### Selecting the strain along [100] under uniaxial stress for a given minimum direct gap in Na2NiO2 (Immm)

This section seeks the strain along [100] under uniaxial stress for which Na2NiO2 (Immm) attains a minimum direct gap of 1.075 eV, allowing a deviation of 0.005 eV. The minimum direct gap is calculated with PBEsol using the unnamed plane-wave code. Runs were possible at 0, +1, +2 and +3 % only, and the discussion below is confined to these settings.

A first run is made at +2 %, yielding 1.040 eV. The value lies below the target. To establish the direction of the dependence, the calculation is repeated at +3 %, where the result is 0.977 eV. From the last two runs, a linear estimate gives about +1.4 %. Of the available settings, +1 % lies closest, and it yields 1.058 eV. The last step moved the value in the right direction but not far enough. The next calculation is therefore made further on, at 0 %, and gives 1.076 eV. This lies within the tolerance, and the search therefore ends after four runs. By interpolation between the results, the setting for exactly 1.075 eV is estimated at about +0.06 %.